# Searching over the strain along [0001] under uniaxial stress for a wanted volume per atom of Li5AlAgSn (R3m)

Here we search for the strain along [0001] under uniaxial stress that gives Li5AlAgSn (R3m) a volume per atom of 16.57 Å³, to within 0.02 Å³. The calculations are done with PBEsol, using VASP. Before we look for an answer, keep in mind that calculations can only be run at a fixed set of settings, namely -2.4, -1.6, -0.8 and 0 %.

The first run, at 0 %, gives 16.61 Å³. The value so far is too high. We know that stretching a crystal usually gives it more volume, so the next setting should lie on the side this points to. We try −1.6 %, which gives 16.40 Å³. The target lies between the results at −1.6 % and 0 %, so the next run is at −0.8 %, which lies between them. It gives 16.51 Å³. The search stops here with no match. A straight line between the results for −0.8 % and 0 % reaches 16.57 Å³ at about −0.32 %, but those two neighbouring settings are the nearest we can use, and neither result is within the tolerance. The closer one is 0 %, at 16.61 Å³.